From 14 films with (100) faces, a crystal is to be identified whose ionisation energy is 7.6 eV, within 0.1 eV. The ionisation energy is obtained one candidate at a time from HSE06 calculations in VASP. Prior to the calculations, each crystal structure had been relaxed with PBE. The band gap of each candidate is known from earlier calculations and is listed below.

\begin{tabular}{lrrr}
\hline
candidate & crystal structure & film & band gap (eV) \\
\hline
Ga2InAs3(100) & I-4m2 & 10.4 Å & 1.4 \\
Li3PSe4(100) & I-42m & 11.9 Å & 2.3 \\
GaIn2Sb3(100) & I-4m2 & 4.6 Å & 1.3 \\
SiGe(100) & Pnma & 19.6 Å, H-capped & 1.1 \\
WO3(100) & P4/ncc & 13.4 Å & 2.1 \\
MgCd4TeS4(100) & I-4m2 & 8.6 Å & 2.0 \\
Pb6SeS5(100) & C2/m & 6.4 Å & 0.6 \\
TiSnPb2O6(100) & I4/m & 11.4 Å & 3.1 \\
HfTiO4(100) & P2\_1 & 9.9 Å & 3.9 \\
Zn3Te2S(100) & I-4m2 & 6.3 Å & 2.3 \\
SiO2(100) & P4\_12\_12 & 10.2 Å & 3.8 \\
Al2O3(100) & C2/m & 17.4 Å & 5.9 \\
SiGe2(100) & Pmn2\_1 & 6.0 Å, H-capped & 2.3 \\
Si2PbC3(100) & Imm2 & 9.8 Å & 1.0 \\
\hline
\end{tabular}

Among films with (100) faces, a larger band gap has in earlier results mostly gone with a higher ionisation energy, and the search is guided accordingly.

For Pb6SeS5(100), the first candidate, the calculation gives 4.7 eV. As the value falls short of the target, the next candidate should have a larger band gap. This is SiO2(100), at 3.8 eV, which gives 8.3 eV. The last two results, joined by a straight line, point to a band gap of about 3.2 eV. The nearest candidate left is TiSnPb2O6(100) (3.1 eV), which gives 6.7 eV. The search therefore ends without a match. On the evidence of the results so far and the rule that guided the search, the wanted crystal should have a band gap between 3.1 eV and 3.8 eV, yet none of the untried candidates falls within that interval. The closest value obtained was that of SiO2(100), at 8.3 eV.